Calculations with HSE06@PBE in GPAW 26.7.0 determine at which pressure the minimum direct gap of In2Ge2O7 (Fd-3m) reaches 3.14 eV within 0.01 eV. All crystal structures were relaxed beforehand with PBEsol. Calculations are available only at 0, 2, 4 and 6 GPa.

The calculation at 0 GPa comes first and gives 3.04 eV.

The value from the first run, made at an extreme setting, is below the target. The search therefore moves to the settings on one side, starting with 4 GPa, which gives 3.23 eV.

From a straight line through the last two results, the target lies at about 2.1 GPa. We run at 2 GPa, the nearest setting available, and obtain 3.14 eV.

This lies within tolerance, so the search stops after three runs.